Calculations with VASP, using r2SCAN, are employed to determine the thickness of a film with (11-20) faces at which the minimum direct gap of Al2SbP (R3m) equals 1.54 eV to within 0.05 eV. Calculations are, however, available only at 4.1, 8.3, 12.4 and 16.6 Å, so the answer must be drawn from these settings alone.

A first calculation at 12.4 Å produces 1.37 eV.
The result lies below the target, but one run cannot indicate the direction to move. A second run at 4.1 Å gives 2.22 eV.
As the target is bracketed by 4.1 Å and 12.4 Å, the next point is taken at 8.3 Å, within that interval, giving 1.53 eV.
As this is within the tolerance of the target, the search is complete, having required three runs in all.